**Adjusting biaxial strain in the (001) plane to reach a chosen density in MnCuAs (P4/nmm)**

Goal: a density of 7.519 g/cm³ (within 0.030 g/cm³) for MnCuAs (P4/nmm), to be reached by adjusting the biaxial strain in the (001) plane. All runs used PBE in VASP. Only the settings -3, -1.5, 0, +1.5 and +3 % were available for runs.

A first calculation at 0 % gave 7.376 g/cm³.

So far the result was too low. It is known that stretching a crystal usually lowers its density. On that basis -1.5 % was chosen next. It gave 7.519 g/cm³. This result was close enough to the target of 7.519 g/cm³, within the tolerance, and the search was finished.